# Tuning the band gap of MgGeN2 (Pna2_1) by varying the strain along [010] under uniaxial stress

Search over strain along [010] under uniaxial stress for MgGeN2 (Pna2_1), target band gap 4.047 eV within 0.007 eV, using HSE06@PBE in GPAW 26.7.0. All structures had been relaxed with PBEsol before these calculations. The settings are limited to 0, +1, +2 and +3 %.

Beginning at 0 %: 4.093 eV.

Since the first run already sat at an end of the range and came out too high, the search can only move the other way. +1 % gives 4.044 eV.

The target of 4.047 eV is met within tolerance, so the search stops here.

An interpolation between runs puts exactly 4.047 eV at about +0.94 %.